# Selection of crystals that contain platinum by elastic constant C11

Among 12 crystals that contain platinum, a crystal with an elastic constant C11 of 326.8 GPa within 10.0 GPa is sought. The elastic constant C11 is obtained for one candidate after another from PBEsol calculations in the unnamed code.

The following table summarises the volume per atom of the candidates, taken from earlier calculations.

```
candidate              volume per atom (Å³)
Ta2PtRu (I4/mmm)                       15.7
Ag2PtIr (P4/mmm)                       15.5
TaPt3 (Cu3Au type)                     15.4
Al6Cu3PtRu2 (P4/mmm)                   13.3
MnPtSb (half-Heusler)                  19.3
PtRhRu2 (P4mm)                         13.8
PtTeS (F-43m)                          24.7
Ag3Pt (I4/mmm)                         16.1
Al3PtRhRu (P4mm)                       13.5
Ta2Al5Pt (P4/mmm)                      15.7
TiHgPt2 (Heusler)                      16.3
NbPt3 (Cu3Au type)                     15.4
```

Among crystals that contain platinum, a larger volume per atom has in earlier results mostly gone with a lower elastic constant C11. The choice of candidates is guided accordingly.

1. The initial candidate is PtRhRu2, which gives 618.6 GPa.
2. With the result too high, a candidate with a larger volume per atom is selected, namely MnPtSb at 19.3 Å³. It yields 158.1 GPa.
3. A linear estimate from the last two results places the target near a volume per atom of 17.3 Å³. The closest remaining candidate is TiHgPt2, at 16.3 Å³. Its result is 173.9 GPa.
4. The result lies below the target, so TaPt3 is taken next because of its smaller volume per atom of 15.4 Å³. It gives 402.1 GPa.
5. The result lies above the target, so Ag3Pt is taken next because of its larger volume per atom of 16.1 Å³. It gives 188.6 GPa.
6. Since the result falls short of the target, the next candidate should have a smaller volume per atom. This is Ta2PtRu (15.7 Å³), which gives 327.8 GPa.

This is the crystal in question, and no further candidates are examined.